We look for the strain along [11-20] under uniaxial stress at which Ti (hcp) has a volume per atom of 17.314 Å³, within 0.007 Å³, and run r2SCAN calculations in VASP to find it. Runs exist only at the following settings: -1, -0.5, 0, +0.5 and +1 %.

Starting at +0.5 %, the calculation gives 17.337 Å³.

Because the value is too high and stretching a crystal usually gives it more volume, the search chooses -0.5 % next. That run returns 17.267 Å³.

The last two runs, joined by a straight line, point to about +0.17 %. The closest available setting, 0 %, gives 17.301 Å³.

No setting meets the target. The results at 0 % and +0.5 %, two neighbouring settings, bracket 17.314 Å³, but neither lies within the tolerance. The closest is 0 %, with 17.301 Å³, and a straight line between the two results reaches the target at about +0.18 %.